**Pressure as a means of setting the lattice parameter c of CoPtO2 (R-3m)**

Calculations with rev-vdW-DF2+U, run in VASP 6.6.1, are used to locate the pressure at which the lattice parameter c of CoPtO2 (R-3m) comes to 17.830 Å, with a tolerance of 0.003 Å. Calculations are available at 0, 1.5, 3 and 4.5 GPa and at no other settings.

At 0 GPa, the starting point, the result is 17.870 Å. So far the result is too high. It is known that pressure usually shortens the lattice parameters, and this points the search toward 1.5 GPa. The value there is 17.851 Å. Drawing a straight line through the two latest points, one expects the target at roughly 3.2 GPa. At 3 GPa, the nearest setting available, the calculation gives 17.832 Å. That is close enough to the target of 17.830 Å, so no further run is needed.